Dependence of the volume per atom of GaB5P3N3 (P3m1) on pressure

For GaB5P3N3 (P3m1), the aim is a volume per atom of 9.893 Å³ within 0.020 Å³, reached by varying the pressure. The runs use GFN1-xTB in tblite. Runs can be carried out at 0, 1.5, 3 and 4.5 GPa, and at no other setting.

The first run, at 3 GPa, gives 9.944 Å³.
Physical reasoning fixes the next step. The present value is too high, and pressure lowers the volume per atom, so the search continues with 4.5 GPa, giving 9.831 Å³.
The search concludes without success. The target of 9.893 Å³ lies between the values for the adjacent settings 3 GPa and 4.5 GPa, and both miss it by more than the tolerance. The closer value, 9.944 Å³, belongs to 3 GPa. A linear estimate puts the required setting at about 3.7 GPa.